The maximum zone-centre phonon frequency without LO shift as a search criterion across crystals that contain strontium

The goal is a maximum zone-centre phonon frequency without LO shift of 140.08 cm⁻¹, within 20.00 cm⁻¹. We test 12 crystals that contain strontium one by one, using SevenNet-0 in SevenNet 0.13.0. Earlier calculations give the mean nearest-neighbour distance of each candidate:

```
candidate	structure	mean nearest-neighbour distance (Å)
SrCaPd4As4	C2/m	2.6749
Sr2ZrHfO6	Amm2	2.1856
SrPbF4	R-3m	2.5431
Sr2HfSnO6	I4/m	2.1903
Sr2ZrNbO6	I4/m	2.1791
SrTi2PbO6	I-42m	2.1226
SrSbBr	Fmmm	3.0037
SrRu2As2	I4/mmm	2.6307
Sr2HfTiO6	P4mm	2.1468
SrCd2As2	P-3m1	2.8599
SrCaNi4As4	C2/m	2.5248
Sr2TiNbSe6	P4/mmm	2.7316
```

In earlier results for crystals that contain strontium, a lower maximum zone-centre phonon frequency without LO shift mostly comes with a larger mean nearest-neighbour distance. Candidates are chosen with this in mind.

First, SrPbF4: the maximum zone-centre phonon frequency without LO shift is 288.35 cm⁻¹.

This is too high, so a crystal with a larger mean nearest-neighbour distance is next: Sr2TiNbSe6, with 2.7316 Å. It gives 191.84 cm⁻¹.

By a straight line through the last two points, the target lies near a mean nearest-neighbour distance of 2.8327 Å. We take SrCd2As2, with 2.8599 Å, and obtain 150.40 cm⁻¹.

This crystal matches the target of 140.08 cm⁻¹. No further candidates are needed.